This search asks which of 11 crystals of two elements has a volume per atom of 14.03 Å³, within 0.30 Å³. We calculate the volume per atom with PBEsol in VASP, one candidate at a time. The table below lists the mean atomic mass of each candidate, which is already known.

| candidate | structure | mean atomic mass (u) |
|---|---|---|
| Gd2O3 | C2/m | 72.50 |
| In3Pt2 | P-3m1 | 146.92 |
| Ag3Hg | Cu3Au type | 131.05 |
| WO2 | P2_1/c | 71.95 |
| AuPd2 | Immm | 136.60 |
| TaAs | NiAs type | 127.94 |
| Ti5Nb | Pmm2 | 55.37 |
| TiSi | NiAs type | 37.98 |
| TaGe | Pm | 126.79 |
| CoCu3 | Imm2 | 62.39 |
| PrO2 | rutile | 57.64 |

Earlier results for crystals of two elements show that those with a higher mean atomic mass mostly have a larger volume per atom. This guides the choice among the candidates. We start with AuPd2, whose volume per atom comes out as 15.33 Å³. The result exceeds the target. We pick TaGe, with a lower mean atomic mass of 126.79 u, and obtain 17.41 Å³. Contrary to the rule of thumb, TaGe moves the result away from the target, so the mean atomic mass does not tell the whole story. To bring the value down, the next candidate is Gd2O3, with a lower mean atomic mass of 72.50 u. It gives 14.16 Å³. With this result inside the tolerance, the search is complete.